This search varies the biaxial strain in the (001) plane for SiO2 (C2) until its volume per atom comes within 0.03 Å³ of 18.06 Å³. Each run uses PBE in VASP. Runs are possible only at 0, +1, +2 and +3 %.

Starting at 0 %, the calculation returns 17.51 Å³. The current result is too low. It is known that stretching a crystal usually gives it more volume. This points to +2 %, which gives 17.85 Å³. A straight line through the last two results puts the target at roughly +3.2 %. At +3 %, the nearest setting available, the value is 18.04 Å³. This meets the target: at +3 %, the value is 18.04 Å³, after three runs.